Problem: from 10 crystals of three elements, find a crystal with a mean nearest-neighbour distance of 2.580 Å (tolerance 0.050 Å). The mean nearest-neighbour distance is computed with PBE in VASP for one candidate at a time.

For all candidates the mean atomic mass is known in advance:

```
candidate          mean atomic mass (u)
NbCuO3 (R-3c)                      40.9
GaCu6Bi (Pmm2)                     82.5
AlBN2 (P-6m2)                      16.5
Ag2PdSn (Pm)                      110.2
B3As3N8 (Pm)                       26.4
TiSnO4 (Pnc2)                      38.4
InHg3O2 (Pmma)                    124.8
LaPd2P2 (I4/mmm)                   82.7
CsNiI3 (P6_3/mmc)                 114.5
AlAuTe2 (I4/mcm)                  119.8
```

The choice is guided by a trend seen in earlier results for crystals of three elements: where the mean atomic mass is higher, the mean nearest-neighbour distance is mostly larger.

1. First, CsNiI3 is calculated, with a mean nearest-neighbour distance of 3.035 Å.
2. Since the value exceeds the target, we turn to a crystal with a lower mean atomic mass, LaPd2P2 (82.7 u). Its result is 2.552 Å.

This matches the target of 2.580 Å within the tolerance. The crystal sought has been found.